Calculations with PBE+D3(BJ) in VASP 6.6.1 were used to find the biaxial strain in the (0001) plane at which Ga2TeSe (P-3m1) has a mean nearest-neighbour distance of 2.538 Å, within 0.001 Å. Only the settings 0, +1.2, +2.4 and +3.6 % can be computed.

At +1.2 %, the first calculation gave 2.520 Å. So far the result is too low. It is known that stretching a crystal usually moves its atoms apart. The search therefore moves to +2.4 %. There the value is 2.529 Å. A straight line through the last two runs reaches the target at about +3.6 %. The nearest available setting is +3.6 %, which gave 2.538 Å. This meets the tolerance. In total, the search required three runs.

A complete record of the runs, in the order in which they were made, is given in the table below.

| strain (%) | mean nearest-neighbour distance (Å) |
|---|---|
| 1.2 | 2.520 |
| 2.4 | 2.529 |
| 3.6 | 2.538 |